Screening crystals of space group Fm-3m for a set Sommerfeld coefficient

Which of 9 crystals of space group Fm-3m has a Sommerfeld coefficient of 22.8 mJ/(K²·mol of atoms), within 0.8 mJ/(K²·mol of atoms)? We calculate the Sommerfeld coefficient with PBEsol+DMFT in w2dynamics, one candidate at a time. The crystal structures had been relaxed beforehand with PBEsol. The DMFT results are for the paramagnetic state at 600 K. Earlier calculations give us a starting point: the quasiparticle mass enhancement of each candidate, shown in the table below.

| candidate | mass enhancement |
|---|---|
| Co7Pt | 2.3 |
| Mn3Fe | 3.4 |
| Mn8N | 1.9 |
| CoNi7 | 2.5 |
| FeIr7 | 1.4 |
| Zn6Mo | 1.2 |
| Co7Ni | 2.2 |
| FeRu7 | 1.5 |
| Ga6Mo | 1.1 |

Among crystals of space group Fm-3m, a larger quasiparticle mass enhancement usually goes with a larger Sommerfeld coefficient, according to earlier results. This helps us decide which candidate to try next.

First up is Co7Pt. Its Sommerfeld coefficient is 14.1 mJ/(K²·mol of atoms).

That is too low, so next we take a crystal with a larger quasiparticle mass enhancement: Mn3Fe, whose quasiparticle mass enhancement is 3.4. It gives 23.3 mJ/(K²·mol of atoms).

That makes this crystal the one we wanted, and the search is done.